Target: a minimum direct gap of 4.237 eV, within 0.100 eV, among 11 crystals that contain oxygen. Candidates are computed in turn with LDA in CP2K 2026.2. The geometries used here were relaxed with PBEsol beforehand. Below, the mean atomic mass of each candidate, known in advance.

```
candidate           mean atomic mass (u)
ZrTi2Pb3O9 (Pm)                     63.5
MgCdSn2O6 (R3)                      47.0
LaP3O8 (Cm)                         30.0
LaSc2AlO6 (R3)                      35.2
MgCdSn2O6 (Pmn2_1)                  47.0
ZrSi2O6 (C222)                      27.0
YGa2InO6 (P-3m1)                    43.9
GaPN2O (Cm)                         28.9
CaZr2PbO6 (P4/mmm)                  52.6
ZnSiO3 (Ibam)                       28.3
AlInCu2O4 (P-3m1)                   41.6
```

For crystals that contain oxygen, earlier results suggest that the minimum direct gap is mostly smaller where the mean atomic mass is higher, so the choice follows the mean atomic mass.

ZrTi2Pb3O9 comes first. Its minimum direct gap is 2.217 eV. To go up, the next choice is MgCdSn2O6 (R3), whose mean atomic mass of 47.0 u is lower. It gives 1.671 eV. The result for MgCdSn2O6 (R3) moved away from the target, against the rule of thumb, so mean atomic mass is not all that counts. The search goes on. Since the result falls short of the target, the next candidate is chosen with a lower mean atomic mass. This is ZrSi2O6, with a mean atomic mass of 27.0 u, and its calculation yields 5.149 eV. A straight line through the last two results puts the target at a mean atomic mass of about 32.2 u. Of those left, LaP3O8 comes nearest (30.0 u) and gives 4.564 eV. This is too high. The next candidate should have a higher mean atomic mass. LaSc2AlO6, at 35.2 u, gives 4.205 eV. This is the crystal that was wanted, and the search ends.